Searching films with (101) faces for a wanted work function

The question: which of 16 films with (101) faces has a work function of 5.4 eV, within 0.1 eV? The work function is calculated with PBE in Quantum ESPRESSO, one candidate at a time.

The mean nearest-neighbour distance of every candidate is known from earlier calculations. Here they are.

```
candidate	crystal structure	film	mean nearest-neighbour distance (Å)
BaMn2As2(101)	I4/mmm	11.2 Å	2.570
SiGePb4(101)	P4/mmm	12.4 Å	3.044
FeAgAu2(101)	–	10 Å, Fe at the surface	2.783
Co2NiSi6(101)	I4/mmm	3.7 Å	2.304
MoGe2(101)	I4/mmm	9.3 Å	2.654
Ca3Cu2Cl2O4(101)	I4/mmm	3.8 Å	2.194
PdPb2(101)	I4/mcm	9.1 Å	2.881
CuO(101)	P4_2/mmc	10.2 Å	1.899
CoNiSi4(101)	P4/mmm	9.3 Å	2.309
Tl2Au(101)	I4/mcm	9.1 Å	2.950
WSi2(101)	I4/mmm	12.0 Å	2.576
CuRh2(101)	I4/mcm	5.5 Å	2.472
YCo2B2(101)	I4/mmm	10.0 Å	2.134
Al2Cu(101)	I4/mcm	7.6 Å	2.513
Ni2B(101)	I4/mcm	6.5 Å	2.021
In2Ni(101)	I4/mcm	6.3 Å	2.623
```

We know something from earlier results. In films with (101) faces, the work function is mostly smaller when the mean nearest-neighbour distance is larger. The search uses this.

We calculate CoNiSi4(101) first. Its work function is 5.0 eV.

Below the target, so we move to a smaller mean nearest-neighbour distance. Ni2B(101) (2.021 Å) yields 4.9 eV.

This goes against the rule of thumb: Ni2B(101) lies further from the target. The mean nearest-neighbour distance alone does not decide the outcome. We go on. We are below the target. We pick a crystal with a smaller mean nearest-neighbour distance. That is CuO(101), with 1.899 Å, and it gives 5.4 eV.

This crystal is the one sought. The search took three runs.